**Tuning the band gap of GeSnO4 (Cmmm) by strain along [010] under uniaxial stress**

The strain along [010] under uniaxial stress giving a band gap of 0.80 eV ± 0.01 eV for GeSnO4 (Cmmm) is sought. Runs are made with PBEsol in GPAW. No settings other than -3, -1.5, 0, +1.5 and +3 % can be run.

The first run is made at 0 %. Result: 0.93 eV. This is too high. The direction is not known from one run, so a second run is made at -3 %. It gives 1.07 eV.

The last two runs, joined by a straight line, put the target near +2.8 %. At +3 %, the nearest available setting, 0.80 eV is obtained. This meets the target of 0.80 eV within the tolerance. No further runs were made.